# Picking a crystal with a set minimum direct gap from crystals that contain oxygen

The question is which of 11 crystals that contain oxygen has a minimum direct gap of 1.326 eV, within 0.070 eV. The minimum direct gap is calculated with LDA in SIESTA, one candidate at a time. The crystal structures had been relaxed with PBE+D3(BJ) before these calculations. The table lists the known mean atomic mass for each candidate.

\begin{tabular}{lr}
\hline
candidate & mean atomic mass (u) \\
\hline
ZnCdSn2O4 (P4mm) & 60 \\
Sb2O3 (Fdd2) & 58 \\
SI2O6 (C2/c) & 42 \\
MgSnO2 (Imma) & 44 \\
MgSnO2 (P4mm) & 44 \\
CdSnO2 (Imma) & 66 \\
In2Cd2O5 (P-3m1) & 59 \\
As2O3 (P2\_1/c) & 40 \\
CdSnO2 (P4mm) & 66 \\
ZrSiGe2O8 (Pmm2) & 33 \\
HfTi2GeO8 (Pmm2) & 40 \\
\hline
\end{tabular}

Going by earlier results for crystals that contain oxygen, those with a higher mean atomic mass mostly have a smaller minimum direct gap. This guides which one to try.

A first run on ZrSiGe2O8 yields 2.308 eV. Too high. Moving to a higher mean atomic mass, the next candidate is MgSnO2 (Imma) at 44 u, giving 1.698 eV. With the last result too high, Sb2O3 follows (mean atomic mass 58 u, which is higher), and it gives 2.720 eV. Here Sb2O3 breaks the rule of thumb, moving away from the target, so more than mean atomic mass matters. To bring the value down, CdSnO2 (Imma) is next, as its mean atomic mass is higher (66 u). The result is 1.023 eV. That is too low, so a crystal with a lower mean atomic mass comes next: ZnCdSn2O4, whose mean atomic mass is 60 u. It gives 1.341 eV. This crystal matches 1.326 eV within tolerance, which ends the search.